Here we search for the biaxial strain in its plane that brings the ionisation energy of BiSb3S6 (single layer) to 5.884 eV, to within 0.004 eV. Each trial is a calculation with PBE+D3(BJ) in CP2K 2026.2. Only -0.8, 0, +0.8 and +1.6 % are available as settings for the runs, and any answer must be chosen from among them.

We begin with a first run at 0 %, which gives 5.854 eV. This is too low, but from a single run we cannot yet tell which way to go, so we make a second run at -0.8 %. It gives 5.828 eV. A linear estimate from the last two runs points to roughly +0.92 %. The nearest setting we can use is +0.8 %, which gives 5.883 eV. With 5.883 eV at +0.8 %, we have reached the target of 5.884 eV. The search took three runs.